At which biaxial strain in the (010) plane does the volume per atom of MgSiO3 (Pbcn) come to 10.31 Å³, to within 0.02 Å³? We answer this question with LDA calculations in VASP. Only the settings -4.5, -3, -1.5 and 0 % may be used for runs. Intermediate values are not accessible.

A first calculation at 0 % gives a value of 10.48 Å³.

We know from physics that stretching a crystal usually gives it more volume. With the present value too high, the appropriate next setting is -1.5 %, and the calculation there gives 10.32 Å³.

This agrees with the target within the tolerance, and the search concludes.